Runs with MACE-MPA-0 in MACE were used to locate the biaxial strain in the (0001) plane at which the maximum zone-centre phonon frequency without LO shift of MoN (P6_3/mmc) equals 624.9 cm⁻¹ to within 2.0 cm⁻¹. Runs are restricted to the following settings: -1, 0, +1 and +2 %.

At 0 %, the first calculation gives 621.6 cm⁻¹. Too low, and one result says nothing about the direction. The next run, at +2 %, gives 602.9 cm⁻¹. Since the result moved the wrong way, the search turns around to -1 %. The value there is 630.4 cm⁻¹. There is no setting between -1 % and 0 %, and the target of 624.9 cm⁻¹ sits between their results without either being within the tolerance. The closest is 0 %, giving 621.6 cm⁻¹. A linear estimate for the target is about -0.4 %.